Search among 10 crystals of space group P4/mmm for one with a density of states near the Fermi level of 0.289 states/eV per atom, with a tolerance of 0.040 states/eV per atom. The density of states near the Fermi level of each candidate is calculated in turn, with revPBE in Quantum ESPRESSO 7.5. Before these calculations, all crystal structures had been relaxed with PBE.

Known mean atomic mass for all candidates:

| candidate | mean atomic mass (u) |
|---|---|
| Ba2TiNbO6 | 51 |
| AlNi6Ru | 60 |
| CsNaAu2 | 137 |
| Sr2HfRuO6 | 55 |
| BaAl2PbO6 | 49 |
| TaPb2BiO6 | 90 |
| FePbO2 | 74 |
| Ba2TaFeO6 | 61 |
| YTiSO2 | 40 |
| CrAlNi6 | 54 |

Among crystals of space group P4/mmm, a higher mean atomic mass has mostly gone with a lower density of states near the Fermi level in earlier results, so the choice is made with that in mind.

Starting with BaAl2PbO6, the result is 0.633 states/eV per atom. The result lies above the target, so the search moves to a higher mean atomic mass. FePbO2, at 74 u, gives 0.551 states/eV per atom. Above target, so the next pick is TaPb2BiO6, whose mean atomic mass, 90 u, is higher. Result: 0.150 states/eV per atom. Result of this search: none. From the three runs and the rule that steered them, the wanted crystal should have a mean atomic mass of at least 74 u and at most 90 u. Checking the untried candidates turned up none in that range. Of the results obtained, the closest was TaPb2BiO6's, 0.150 states/eV per atom.